Finding the thickness of a film with (010) faces that sets the density of states near the Fermi level of FeTe2 (Pnnm)

The question is at which thickness of a film with (010) faces the density of states near the Fermi level of FeTe2 (Pnnm) reaches 0.624 states/eV per atom, within 0.030 states/eV per atom. Calculations with PBEsol in GPAW answer it. Runs are available only at 6.2, 9.2, 12.3 and 15.4 Å.

The first setting is 9.2 Å. It gives 0.975 states/eV per atom. This is too high. One run does not show which way to go, so a second run is made at 12.3 Å. It gives 0.745 states/eV per atom. The step went the right way. It did not reach the target, so 15.4 Å is next. It gives 0.620 states/eV per atom. This value lies close enough to the target of 0.624 states/eV per atom. The search is complete.